Comparing films that contain zinc against a target electron affinity

Which of 10 films that contain zinc has an electron affinity of 4.37 eV, within 0.06 eV? The electron affinity is calculated for one candidate at a time, with PBE in the unnamed plane-wave code.

The table lists the band gap of each candidate, taken from earlier calculations.

| candidate | crystal structure | film | band gap (eV) |
|---|---|---|---|
| Zn3CdO4(11-20) | P3m1 | 8.4 Å | 1.0 |
| Zn2Cd2Te3Se(11-20) | R3m | 4.4 Å | 2.0 |
| Mg2ZnO3(010) | Immm | 4.3 Å | 2.3 |
| HgZnTe2(11-20) | R3m | 9.0 Å | 1.0 |
| ZnAlInO4(11-20) | R3m | 8.2 Å | 1.7 |
| ZnCdTeSe(11-20) | R3m | 10.9 Å | 1.3 |
| ZnHg2TeS2(100) | Imm2 | 6.4 Å | 1.2 |
| MgZn3Se2S2(11-20) | P3m1 | 4.0 Å | 2.9 |
| LiZnP(110) | – | 14 Å, Li at the surface | 1.1 |
| ZnCd4Te5(100) | Imm2 | 9.2 Å | 1.4 |

The choice here is guided by earlier results for films that contain zinc: a larger band gap mostly comes with a smaller electron affinity.

We start with MgZn3Se2S2(11-20), which gives 3.28 eV. The result lies below the target. The next candidate therefore has a smaller band gap: ZnAlInO4(11-20), at 1.7 eV, which gives 4.40 eV. That matches the target of 4.37 eV, so this is the crystal that was sought.